The following question is considered: which of 10 crystals that contain silicon has a minimum direct gap of 1.069 eV, within 0.200 eV? The minimum direct gap is obtained with r2SCAN in VASP, one candidate after another. Prior to these calculations, the structures had been relaxed with LDA. The following table gives the mean atomic mass of the candidates, which is available before any calculation is made.

```json
[
  {"candidate": "Sc2Cd3SiO8 (Cm)", "mean atomic mass (u)": 41.7},
  {"candidate": "SiC (P6_3mc)", "mean atomic mass (u)": 20.0},
  {"candidate": "ZrSiO4 (Pmmn)", "mean atomic mass (u)": 30.6},
  {"candidate": "Fe3RuSi4 (R3)", "mean atomic mass (u)": 47.6},
  {"candidate": "HfSi4GeN8 (R3m)", "mean atomic mass (u)": 34.0},
  {"candidate": "SiO2 (rutile)", "mean atomic mass (u)": 20.0},
  {"candidate": "YNbSiGeS8 (I-4m2)", "mean atomic mass (u)": 44.9},
  {"candidate": "Zn2SiGeN4 (P2_1)", "mean atomic mass (u)": 35.9},
  {"candidate": "Si3GeO8 (C2)", "mean atomic mass (u)": 23.7},
  {"candidate": "Zn4Si3GeAs8 (P-4)", "mean atomic mass (u)": 63.6}
]
```

For crystals that contain silicon, a higher mean atomic mass has mostly been found to go with a smaller minimum direct gap in earlier results, and the choice of the next candidate is guided accordingly. For the first candidate, SiO2, the calculation gives 6.628 eV. Since the value exceeds the target, a candidate with a higher mean atomic mass is chosen, namely Zn4Si3GeAs8 (63.6 u). The calculation yields 1.260 eV. With this, the crystal that was sought has been found.